### Which of the crystals that contain niobium has the wanted band gap

Which of these 12 crystals that contain niobium has a band gap of 3.30 eV, within 0.10 eV? We find out by calculating one candidate after another with PBE0 in VASP 6.6.1. Before these calculations, the structures had been relaxed with r2SCAN.

The table lists the known mean atomic mass of each candidate.

```
candidate         structure  mean atomic mass (u)
RbKNb2O6             P4/mmm                  40.6
Li7NbO6                  R3                  17.0
Mg2ScNbO6            P4/mmm                  28.2
Ta2NbTl3B2O12          Amm2                  64.1
NbTlPt         half-Heusler                 164.1
ScNbPb2O6            P4/mmm                  64.8
Ba2NbInO6            P4/mmm                  57.8
Nb2S5                  C2/c                  49.4
HfNbO4                 C2/m                  55.9
Ba2ScNbO6            P4/mmm                  50.9
Sr2ScNbO6            P4/mmm                  40.9
NbAlO4                 Pbcn                  30.6
```

The choice is guided by earlier results for crystals that contain niobium, in which a higher mean atomic mass mostly meant a smaller band gap.

1. The first crystal calculated is Ba2NbInO6. Result: 2.07 eV.
2. Since that is too low, we pick a crystal with a lower mean atomic mass, namely Mg2ScNbO6 at 28.2 u. It gives 3.09 eV.
3. A straight line through the last two results puts the target at a mean atomic mass of about 22.1 u. Of the candidates left, Li7NbO6 comes nearest, at 17.0 u, and gives 6.14 eV.

After three runs, the search ends without a match. The rule behind the search, together with the results, puts the mean atomic mass of the wanted crystal between 17.0 u and 28.2 u, and no candidate we have not yet tried lies in that interval. The nearest result was for Mg2ScNbO6, with 3.09 eV.